So here's the problem: for AlSb (zinc blende), what biaxial strain in the (001) plane gives a mean nearest-neighbour distance of 2.688 Å, to within 0.002 Å? We'll work it out with PBE calculations in VASP. Runs exist for -3.6, -2.4, -1.2 and 0 %. Those are the only settings we can pick from.

The first run, at 0 %, gives 2.698 Å. The value so far is too high. We know that stretching a crystal usually moves its atoms apart, so the next setting should lie on the side that corrects this. That points to −2.4 %, which gives 2.676 Å. A straight line through the last two results hits the target at roughly −1.1 %. The nearest setting to that is −1.2 %, which gives 2.687 Å. That is within the tolerance, so the search ends here, after three runs.